Finding the share of Fe replaced by Al at which Fe4Co (I4/m) reaches a chosen volume per atom

Using MACE with MACE-MPA-0, several runs were made to find the share of Fe replaced by Al at which Fe4Co (I4/m) has a volume per atom of 12.19 Å³, allowing a difference of 0.08 Å³. No settings other than 0, 25, 50 and 100 % can be used in the calculations.

At 0 %, the first calculation gives 11.78 Å³. Since the first result was too low and it came from the setting at the very end of the range, the search had to move in the only direction left. This led to 50 %, which gave 12.21 Å³. This meets the target: at 50 %, the value is 12.21 Å³, after two runs in total.